### Finding a crystal of the right electron affinity among films with (110) faces that contain oxygen

Which of the 13 films with (110) faces that contain oxygen has an electron affinity of 3.415 eV, within 0.100 eV? We calculate the electron affinity of one candidate after another with LAK in VASP. The crystal structures had been relaxed beforehand with a different method, PBEsol.

Each candidate has already had its band gap calculated, and these earlier results are summarised below.

| candidate | crystal structure | film | band gap (eV) |
|---|---|---|---|
| Ta2O5(110) | Cmmm | 11.1 Å | 3.08 |
| MgV2O6(110) | C2/m | 6.5 Å | 3.00 |
| In2O3(110) | C2/m | 6.4 Å | 1.85 |
| ZrSiO4(110) | I4_1/amd | 9.4 Å | 4.82 |
| Si4AsN3O2(110) | – | 9 Å, As at the surface | 1.11 |
| Si4SbN3O2(110) | – | 9 Å, Sb at the surface | 0.84 |
| Cd2As2O7(110) | C2/m | 16.4 Å | 2.54 |
| Si4PN3O2(110) | – | 9 Å, P at the surface | 2.44 |
| Si2N2O(110) | – | 9 Å, N at the surface | 4.31 |
| SiGeO4(110) | C222_1 | 15.0 Å | 5.01 |
| TiSiO4(110) | Imm2 | 4.9 Å | 0.74 |
| TiO2(110) | I4_1/amd | 6.7 Å | 2.73 |
| MgO(110) | rock salt | 10.4 Å | 2.52 |

Within films with (110) faces that contain oxygen, those with a larger band gap have in earlier results mostly shown a smaller electron affinity, so the band gap serves as a guide when choosing among the candidates. The first candidate is Cd2As2O7(110), whose electron affinity comes out at 5.096 eV. That is too high, so the next candidate should have a larger band gap: ZrSiO4(110), with 4.82 eV, which gives 3.407 eV. The search is thus finished after two runs, since this crystal is the one we set out to find.